**Setting the in-plane stress of ZnSe (zinc blende) through the biaxial strain in the (001) plane**

Which biaxial strain in the (001) plane brings the in-plane stress of ZnSe (zinc blende) to 0.790 GPa within 0.080 GPa? PBEsol runs in VASP 6.6.1 decide it. The settings are limited to -1, -0.5, +0.5 and +1 %.

First run at -0.5 %: -0.399 GPa. So far the value is too low. It is known that more stretching needs more tensile stress, so the next run uses +1 % and gives 0.764 GPa. This lies within tolerance. No further runs are needed.